The task is set for SrTi2PbO6 (P4mm). At which strain along [110] under uniaxial stress does its volume per atom come to 12.011 Å³, within 0.010 Å³? Calculations with PBEsol in VASP are used to answer this. Runs are possible only at -3, -1.5, 0, +1.5 and +3 %.

A first run at -3 % gives 11.936 Å³. The present value is too low. The side to search is set by a known relation: stretching a crystal usually gives it more volume. Accordingly 0 % is used. It yields 12.016 Å³. The target of 12.011 Å³ is met at 0 %, with 12.016 Å³. All together, two runs were needed. The exact target, 12.011 Å³, is expected at about -0.19 % by interpolation between the runs.